The aim is to find the biaxial strain in the (0001) plane that brings the minimum direct gap of YScGaN3 (P3m1) to 1.638 eV, to within 0.010 eV. Calculations use revPBE in PySCF. The structures had been relaxed beforehand with PBE. We can run at -3, -2, -1 and 0 % only.

At 0 %, the first result is 1.871 eV.

Because the first run already sat at one end of the range and came out too high, the search can only move to one side. With -2 %, the result is 1.754 eV.

The step went the right way but not far enough, so we go on to -3 %. It gives 1.642 eV.

This lies within the tolerance of the target, so the search ends after three runs.